The pressure at which BeTe (zinc blende) attains a specified minimum direct gap

For BeTe (zinc blende), the question is which pressure yields a minimum direct gap of 4.08 eV, within 0.02 eV. The answer is sought through PBE calculations performed with GPAW. The geometries were not optimised in these runs but taken from relaxations performed with PBEsol. The admissible settings are limited to 0, 2, 4 and 6 GPa.

At 0 GPa, the initial calculation yields 3.83 eV. An extreme setting was used for the first run, and the resulting value fell short of the target. The remaining settings all lie on one side of it. Of these, 4 GPa came next and gave 4.30 eV. A straight line through the last two runs reaches the target at about 2.1 GPa. The nearest available setting, 2 GPa, gives 4.08 eV. The target is thereby reached within the tolerance, which ends the search after a total of three runs.